Our target is a lattice parameter c of 13.691 Å for MgTiO3 (R-3), within 0.020 Å. We vary the pressure and calculate each setting with PBEsol in VASP 6.6.1. At present the workflow accepts just the settings 0, 2.5, 5 and 10 GPa.

We begin with a run at 0 GPa, which gives 13.853 Å. The last run leaves the value too high. It is known that pressure usually shortens the lattice parameters. Accordingly, the next run takes 2.5 GPa, giving 13.765 Å. By a linear estimate, the target lies at about 4.6 GPa. The run at 5 GPa, the nearest available setting, gives 13.682 Å. This lies within the tolerance, and the search closes after three runs.